This search looks for the biaxial strain in the (100) plane that brings the volume per atom of Sc2Ge2O7 (C2/m) to 12.41 Å³, to within 0.02 Å³, using PBEsol in the unnamed plane-wave code. Runs are available at -1.5, -0.75, 0, +0.75 and +1.5 % and at no other settings.

Starting at −1.5 %, the calculation returns 12.24 Å³. It is known that stretching a crystal usually gives it more volume. Since the value found so far is too low, the search shifts accordingly to −0.75 %, where the result is 12.33 Å³.

On a linear estimate, the target lies at about −0.08 %. The nearest setting that can be used is 0 %, and it gives 12.42 Å³. The result sits close enough to the target to count as a hit, and the search finishes after three runs.